Which of 13 crystals of space group I-4 has a formation energy of -0.308 eV/atom, within 0.070 eV/atom? To find out, we calculate the formation energy with r2SCAN in the unnamed plane-wave code, one candidate at a time.

Each candidate's mean atomic mass is known in advance, as the table shows:

```
candidate,mean atomic mass (u)
MgBeGe2As4,59.8
BaSrAgSbO6,55.1
ZnBeGe2N4,34.5
HfGe2SnO8,47.5
Al4GaSb5,78.6
Na2AlGaS4,33.9
GaAg2BS4,53.1
BAsO4,25.0
CdCuAgGeTe4,108.4
Cu2ZnSnSe4,78.4
AlIn2BN4,40.4
AgSnBO4,43.1
MgCdPb2Sb4,129.8
```

Past results for crystals of space group I-4 point the way, since a higher mean atomic mass in these crystals has mostly come with a higher formation energy.

First up is GaAg2BS4, and its formation energy is -0.502 eV/atom.

The value lies below the target. A crystal with a higher mean atomic mass should help, so BaSrAgSbO6 (55.1 u) is next, giving -1.904 eV/atom.

BaSrAgSbO6 breaks the rule of thumb. Its result lies further from the target, which shows that the mean atomic mass alone does not decide the outcome. Since the value falls short, we look for a higher mean atomic mass and choose MgCdPb2Sb4, with 129.8 u. Its result is -0.068 eV/atom.

The last two results, joined by a straight line, reach the target at a mean atomic mass of about 120.0 u. Among the remaining crystals, CdCuAgGeTe4 is nearest with 108.4 u, giving -0.219 eV/atom.

That is too high, so the next pick has a lower mean atomic mass: Al4GaSb5, at 78.6 u. It gives -0.261 eV/atom.

This is the crystal we were looking for.